Search among films with (001) faces for a target ionisation energy

Aim: among 14 films with (001) faces, find one with an ionisation energy of 6.734 eV (tolerance 0.200 eV). Each candidate is calculated in turn with LDA, using SIESTA 5.4.2. These calculations use geometries relaxed earlier with PBE. From previous calculations, the band gap of each candidate is as follows.

```
candidate,crystal structure,film,band gap (eV)
Ba2MnO3(001),C2/c,19.0 Å,0.56
NbNO(001),P2_1/c,5.1 Å,1.46
HfO2(001),P2_1/c,7.9 Å,4.10
Ag2SO4(001),Fddd,15.3 Å,1.15
Sc2InN3(001),Immm,19.4 Å,0.49
CaSnO3(001),Pnma,8.4 Å,1.13
ZrSO(001),P2_13,5.7 Å,2.20
OsS2(001),Pa-3,11.3 Å,0.33
SnS2(001),Fd-3m,5.3 Å,0.96
ZrSiO4(001),I4_1/a,5.3 Å,3.92
Ga2Ge2O7(001),C2/c,9.3 Å,2.64
Nb3N5(001),Cmcm,15.5 Å,0.81
ScAlO3(001),Pnma,9.9 Å,3.47
FeSiO3(001),C2/c,5.0 Å,0.30
```

For films with (001) faces, a larger band gap has mostly gone with a higher ionisation energy in earlier results. This guides the choice here.

Run 1: ZrSiO4(001), with an ionisation energy of 7.621 eV. Too high, so next a crystal with a smaller band gap: ScAlO3(001) (band gap 3.47 eV), which gives 6.624 eV. This is the crystal sought (target 6.734 eV). Search stopped after two runs.